The aim is to find the strain along [0001] under uniaxial stress at which the density of BaBiO3 (R-3) reaches 8.04 g/cm³, within 0.01 g/cm³. Calculations with HSE06 in VASP are used to answer this. Calculations are available only at the settings -3, -2, -1 and 0 %.

The first run, at 0 %, gives 7.96 g/cm³.

The value so far is too low. Since stretching a crystal usually lowers its density, the next run used −2 %, which gave 8.04 g/cm³. The result falls within the tolerance, which ends the search after two runs.